Which share of As replaced by Sb puts the density of Al5As4P (Imm2) at 3.4 g/cm³, allowing 0.1 g/cm³ either way? Runs with WC in SIESTA provide the answer. Runs were possible at a fixed set of values, namely 0, 25, 50, 75 and 100 %.

A first run at 100 % returns 3.9 g/cm³. The first result, from an end of the range, was too high. All remaining settings lie on one side of it. The next choice is 50 %. That run returns 3.7 g/cm³. Right direction, not far enough. The search continues at 25 %, which yields 3.6 g/cm³. The value moved toward the target but did not reach it. The next run, at 0 %, goes further. It gives 3.4 g/cm³. That counts as a match for 3.4 g/cm³. The search stops after four runs.

The table that follows sums up the runs, from first to last.

\begin{tabular}{lr}
\hline
share replaced (\%) & density (g/cm³) \\
\hline
100 & 3.9 \\
50 & 3.7 \\
25 & 3.6 \\
0 & 3.4 \\
\hline
\end{tabular}